**Tuning the minimum direct gap of ZrO2 (P4_2/nmc) by strain along [001] under uniaxial stress**

This memo reports a search for the strain along [001] under uniaxial stress at which ZrO2 (P4_2/nmc) has a minimum direct gap of 4.01 eV, to within 0.01 eV. All runs use PBEsol in Quantum ESPRESSO. Only the following settings can be checked: -1, 0, +1 and +2 %.

The first run, at +1 %, gives 4.14 eV.

Since the value is too high and the direction is not yet known, a second run was made at -1 %. It gives 4.01 eV. The result meets the target (4.01 eV) within tolerance. Search complete.